To find which of 15 films with (11-20) faces reaches an electron affinity of 3.92 eV within 0.04 eV, candidates are calculated in turn with PBE+D3(BJ) in VASP 6.6.1. The crystal structures used here had been relaxed beforehand with r2SCAN.

Previous calculations supply the band gap of all candidates, as shown in the table below.

| candidate | crystal structure | film | band gap (eV) |
|---|---|---|---|
| GaAs(11-20) | wurtzite | 4.1 Å | 1.8 |
| AlGa2InSb4(11-20) | R3m | 11.0 Å | 0.6 |
| KSrCO3F(11-20) | P-6m2 | 13.1 Å | 3.6 |
| Al5SbAs3P(11-20) | R3m | 8.1 Å | 1.0 |
| AlInSbP(11-20) | R3m | 8.6 Å | 1.1 |
| Ga2BAs3(11-20) | P3m1 | 3.9 Å | 1.7 |
| Al4Sb3As(11-20) | R3m | 10.7 Å | 0.6 |
| MgZnSe2(11-20) | P3m1 | 10.4 Å | 2.3 |
| In5Sb2P3(11-20) | R3m | 6.5 Å | 0.5 |
| GaInAs2(11-20) | R3m | 12.5 Å | 0.7 |
| InN(11-20) | wurtzite | 7.1 Å | 0.5 |
| Cd2PI(11-20) | P3m1 | 8.7 Å | 1.4 |
| Hg3TeS2(11-20) | P3m1 | 8.8 Å | 0.8 |
| Al4GaSb5(11-20) | R3m | 8.7 Å | 0.8 |
| AlGaInAs3(11-20) | P3m1 | 6.2 Å | 0.4 |

Earlier results for films with (11-20) faces show that those with a larger band gap mostly have a smaller electron affinity. This trend guides the choice of the next candidate.

The search starts with Ga2BAs3(11-20). Its calculated electron affinity is 3.75 eV. The value is below the target. The next candidate therefore has a smaller band gap: Cd2PI(11-20), at 1.4 eV, gives 3.91 eV. This crystal meets the requirement, and the search is complete after two runs.